For Li2HfF6 (P-31m), the pressure is sought that gives a lattice parameter a of 4.818 Å to within 0.010 Å. Each setting is evaluated with vdW-DF3-opt2 in Quantum ESPRESSO. Calculations are available only at 0, 3, 6 and 9 GPa, so the question can be answered only for these settings.

The search begins at 0 GPa, where the result is 4.963 Å. It is known that pressure usually shortens the lattice parameters. With the current value too high, the search therefore continues at 3 GPa, where the result is 4.884 Å.

Drawing a straight line through the two most recent results puts the target near 5.5 GPa. The closest setting that can be used, 6 GPa, yields 4.821 Å. The result is close enough to the target value of 4.818 Å, so the search ends after three runs.